# Films that contain nickel: finding a crystal by its surface energy

Among 11 films that contain nickel, find one with a surface energy of 1.69 J/m² to within 0.03 J/m². Each candidate needs its own EAM calculation in LAMMPS.

Earlier calculations give the mean nearest-neighbour distance of each candidate. They are listed below.

```
candidate,crystal structure,film,mean nearest-neighbour distance (Å)
NiCu(110),P4/mmm,5.2 Å,2.498
TaAl2Ni(100),I-4m2,7.6 Å,2.672
Ni3Mo(100),Pmmn,8.5 Å,2.450
Ta2Ni3(100),P4/nmm,6.3 Å,2.495
Co2NiCu2(001),Immm,12.4 Å,2.490
NiCu2Ag(10-10),P-3m1,6.9 Å,2.533
Fe3CoNiPt(11-20),P3m1,6.0 Å,2.416
Al3Ni2(11-20),P-3m1,4.0 Å,2.461
Ni6Pt(11-20),R-3m,5.1 Å,2.466
Ni2Pd(001),C2/c,4.2 Å,2.515
FeNi(11-20),WC type,6.2 Å,2.433
```

Among films that contain nickel, a larger mean nearest-neighbour distance mostly goes with a lower surface energy. We use this to choose the next candidate. Co2NiCu2(001) comes first. Its surface energy is 2.28 J/m². This is above the target. Next comes NiCu2Ag(10-10), whose mean nearest-neighbour distance is larger: 2.533 Å. It gives 1.22 J/m². A straight line through the last two results puts the target at a mean nearest-neighbour distance of about 2.514 Å. Of the candidates left, Ni2Pd(001) comes nearest, at 2.515 Å, and it gave 1.57 J/m². The last two results, joined by a straight line, point to a mean nearest-neighbour distance of roughly 2.509 Å. Next: NiCu(110) (2.498 Å), result 1.68 J/m². That matches 1.69 J/m². The search ends after four runs.